## Searching over the biaxial strain in the (010) plane for a wanted density of AlGaIn2As4 (Pmm2)

Here we search for the biaxial strain in the (010) plane that gives AlGaIn2As4 (Pmm2) a density of 4.956 g/cm³, to within 0.010 g/cm³. The calculations are done with PBEsol, using VASP 6.6.1. To answer this, we work with a short list of settings: 0, +1.2, +2.4 and +3.6 %. No other settings can be used for the runs.

The first run, at 0 %, gives 5.116 g/cm³. The value so far is too high. We know that stretching a crystal usually lowers its density, so the next setting should lie on the side this points to. We try +1.2 %, which gives 5.033 g/cm³. If we draw a straight line through the last two results, it meets the target at roughly +2.3 %. We take the closest available setting, +2.4 %, and get 4.950 g/cm³. This is close enough to the target of 4.956 g/cm³, so the search ends after three runs.

The table below lists every run described above, in the order in which it was made.

```
strain (%)  density (g/cm³)
0                     5.116
1.2                   5.033
2.4                   4.950
```